# The maximum atomic spin moment of Mn3Ga2InNi6 (P-3m1) as a function of biaxial strain in the (0001) plane

We search for the biaxial strain in the (0001) plane that brings the maximum atomic spin moment of Mn3Ga2InNi6 (P-3m1) to 3.425 μB, with a tolerance of 0.008 μB. Each run uses PBE in the unnamed code. The calculations can be set up for the following settings and no others: -2.4, -1.2, 0, +1.2 and +2.4 %.

At 0 %, the first calculation yields 3.360 μB.

This is too low, and one run does not show which way to go. A second run at −2.4 % gives 3.268 μB.

The linear estimate from the last two runs is about +1.7 %. We use the closest setting, +1.2 %, and get 3.393 μB.

From the last two runs, a linear estimate gives roughly +2.1 %. The nearest setting is +2.4 %, with a result of 3.422 μB.

This meets the target of 3.425 μB within the tolerance, and the search stops.